### Ionisation energy across films that contain aluminium

Goal: find, among 14 films that contain aluminium, a crystal whose ionisation energy is 2.90 eV within 0.05 eV. Calculations use LDA in CP2K 2026.2, one candidate at a time.

Known band gaps of the candidates, taken from earlier calculations:

```
candidate             crystal structure                     film  band gap (eV)
ScZnAlO4(11-20)                     R3m                    6.5 Å            2.7
Zn7Al7P5S7N2(11-20)                   –   13 Å, N at the surface            1.6
AlP(10-10)                     wurtzite                   10.0 Å            1.8
AlIn2P3(010)                         Cc                   10.5 Å            1.4
Al2PN(11-20)                       P3m1                    8.7 Å            1.1
Zn7Al7As2P5S7(11-20)                  –  13 Å, As at the surface            1.7
AlInAs2(11-20)                     P3m1                    4.1 Å            1.9
Sc2Al3N5(001)                         –  10 Å, Sc at the surface            0.3
AlGa2As3(010)                      Imm2                   18.1 Å            0.8
Al5Ga3In2N10(11-20)                   –   8 Å, In at the surface            1.4
AlGa4Sb5(100)                      Imm2                    8.7 Å            0.6
AlGaO3(100)                        C2/m                   11.8 Å            3.3
AlGaB2N4(11-20)                    P3m1                    5.8 Å            2.1
GaAlN2(11-20)                      P3m1                    7.9 Å            2.2
```

Within films that contain aluminium, earlier results mostly pair a larger band gap with a higher ionisation energy. The selection follows this. First candidate: AlIn2P3(010), with an ionisation energy of 5.49 eV. With the value too high, Sc2Al3N5(001) comes next for its smaller band gap of 0.3 eV, and it gives 2.89 eV. Found it. This crystal meets the tolerance after two runs.